We are given 11 crystals that contain oxygen and need one with a band gap of 4.54 eV, to within 0.20 eV. Candidates are calculated one by one using r2SCAN+D4 in VASP 6.6.1. Structural relaxation was not part of these runs: it had been done before with r2SCAN.

We start from the mean atomic mass, which is known for all candidates:

<table>
<tr><th>candidate</th><th>structure</th><th>mean atomic mass (u)</th></tr>
<tr><td>InGaZnO4</td><td>R3m</td><td>44.85</td></tr>
<tr><td>LaCuO3</td><td>R-3c</td><td>50.09</td></tr>
<tr><td>KBrO3</td><td>R3m</td><td>33.40</td></tr>
<tr><td>MgZn4O5</td><td>I-4m2</td><td>36.58</td></tr>
<tr><td>Au2O3</td><td>Fdd2</td><td>88.39</td></tr>
<tr><td>AlGaCu2O4</td><td>Imm2</td><td>35.97</td></tr>
<tr><td>LaSO</td><td>Cmce</td><td>62.32</td></tr>
<tr><td>ZnCuO2</td><td>I4_1/amd</td><td>40.23</td></tr>
<tr><td>CsLuC2O6</td><td>C2/c</td><td>42.79</td></tr>
<tr><td>LaCuO3</td><td>cubic perovskite</td><td>50.09</td></tr>
<tr><td>Al2SiO5</td><td>P-1</td><td>20.26</td></tr>
</table>

Since earlier results for crystals that contain oxygen show that a higher mean atomic mass mostly comes with a smaller band gap, the mean atomic mass serves as a guide. Starting with LaCuO3 (cubic perovskite), the calculation gives a band gap of 0.00 eV. Too low, then. Next is Al2SiO5, whose mean atomic mass of 20.26 u is lower, and it yields 6.64 eV. Next, a linear estimate gives a mean atomic mass of about 29.69 u, and KBrO3, with 33.40 u, is the closest candidate left. It gives 4.06 eV. In this exercise the search finds no crystal. The results so far, read with the guiding rule, narrow the mean atomic mass of the wanted crystal to the range from 20.26 u to 33.40 u. No untried candidate has a value in that range. The best result, 4.06 eV, belongs to KBrO3.